Adjustment of thickness of a film with (11-20) faces to reach a set ionisation energy for GaAs (wurtzite)

This search determined the thickness of a film with (11-20) faces at which the ionisation energy of GaAs (wurtzite) equalled 5.05 eV within 0.01 eV, using PBEsol in GPAW 26.7.0. At no setting other than 6, 8, 10 and 12 Å was a run possible.

The search began at 10 Å, where the calculation gave 5.13 eV. The result was too high, and by itself it could not show the direction to take. A run at 8 Å followed and gave 5.22 eV.

The last step had gone the wrong way, so the next run was made on the other side, at 12 Å. It gave 5.05 eV. This met the tolerance, and the search stopped after three runs.